# Picking one of the crystals of four elements by its onset of strong absorption

Which of 15 crystals of four elements has an onset of strong absorption of 0.43 eV, within 0.10 eV? To find out, we calculate the onset of strong absorption for one candidate after another with r2SCAN in VASP 6.6.1.

Earlier calculations already give the band gap of each candidate, as listed in the table below.

| candidate | structure | band gap (eV) |
|---|---|---|
| K2TaNbO6 | R3m | 2.57 |
| BaTa2Bi2O9 | I4/mmm | 2.59 |
| Sc2In2N3F3 | C2 | 2.14 |
| Ca12Si3SnO4 | Im-3m | 0.17 |
| CaMg2PN | P4/mmm | 0.64 |
| CdCu2SiTe4 | I-42m | 0.74 |
| CaAg2SiS4 | I222 | 0.91 |
| Mg2Zn3TeS4 | R3m | 0.69 |
| CuBSeS | P-4 | 1.84 |
| Mg3BeGe4P8 | C2 | 1.38 |
| Ta2PbBi2O9 | I4/mmm | 2.23 |
| LaScAl2O6 | P-3m1 | 4.03 |
| GaInAg2S4 | I-42m | 0.86 |
| CaTa2Bi2O9 | I4/mmm | 2.62 |
| CaMg2SbN | P4/mmm | 0.46 |

The choice is guided by a pattern seen in earlier results for crystals of four elements: a larger band gap mostly comes with a higher onset of strong absorption. For LaScAl2O6, the first candidate, the calculation yields 5.05 eV. The target lies below this value. The next crystal should have a smaller band gap, and CaMg2SbN, at 0.46 eV, is chosen. Its result is 1.50 eV. Because the result is too high, we choose Ca12Si3SnO4 next, whose band gap of 0.17 eV is smaller. Its value is 0.47 eV. This crystal therefore fulfils the search, which ends after three runs.